The aim is to find the pressure for which CoCu2AuSn4 (P3m1) has a density of 9.479 g/cm³, to within 0.020 g/cm³. Calculations with PBE, carried out in VASP 6.6.1, serve this purpose. Results can be obtained at 0, 1.5, 3 and 4.5 GPa, and at no other settings.

The search begins at 0 GPa, where the result is 9.063 g/cm³. It is known that pressure raises the density. As the value at this stage is too low, the search proceeds to 1.5 GPa, which gives 9.215 g/cm³. Drawing a straight line through the two most recent runs gives an estimate of about 4.1 GPa. Of the available settings, 4.5 GPa lies nearest, and the run there gives 9.489 g/cm³. At 4.5 GPa, the calculation gives 9.489 g/cm³, which meets the target. This completes the search after three runs.